Among 12 crystals of two elements, we look for a volume per atom of 12.83 Å³, within 0.50 Å³. Calculations with vdW-DF3-opt2 in Quantum ESPRESSO 7.5 handle one candidate at a time. We already know the mean atomic mass of all candidates. Here it is:

```
candidate           mean atomic mass (u)
AlNi (CsCl type)                   42.84
Ta3Mo2 (R-3m)                     146.95
Si5Sn (I-4m2)                      43.19
WO3 (P4/nmm)                       57.96
ZnO (rock salt)                    40.69
ZnTe (zinc blende)                 96.49
V3Cr (Fm-3m)                       51.21
ZnS (zinc blende)                  48.72
VB (Cmcm)                          30.88
LaN (rock salt)                    76.46
WS2 (P6_3/mmc)                     82.65
NbO2 (C2/m)                        41.63
```

In earlier results for crystals of two elements, those with a higher mean atomic mass mostly had a larger volume per atom. This rule shapes which candidate comes next.

The first calculation is for WS2. It yields 17.86 Å³.

The result is too high. The next pick is V3Cr, with a lower mean atomic mass of 51.21 u. It returns 12.56 Å³.

This crystal matches 12.83 Å³ closely enough. The search is over.